Density of LuNi2B2C (I4/mmm) as a function of pressure

Calculations with r2SCAN in the unnamed code are used to determine the pressure at which LuNi2B2C (I4/mmm) has a density of 8.76 g/cm³, within 0.01 g/cm³. Because the runs were restricted to 0, 2, 4 and 6 GPa, intermediate settings are not considered here.

Starting at 0 GPa, the calculation returns 8.67 g/cm³. Given that pressure raises the density, and that the present value is too low, the setting 2 GPa follows. Its result is 8.76 g/cm³. The result is close enough to the target value of 8.76 g/cm³, so the search ends after two runs.